The goal is to find the pressure that gives LiCl (wurtzite) a mean nearest-neighbour distance of 2.2947 Å, within 0.0050 Å. Calculations with PBE in GPAW are used for this. We were limited to runs at 0, 1, 2, 3 and 4 GPa.

The search begins at 1 GPa. Here the result is 2.3614 Å. So far the result is too high. Since pressure usually brings the atoms closer together, the next setting should be 2 GPa. The run with 2 GPa gives 2.3365 Å. Following a straight line through the last two points, the target lies near 3.7 GPa. The next run is therefore at 4 GPa. It gives 2.2952 Å. This is within the tolerance. The search is complete.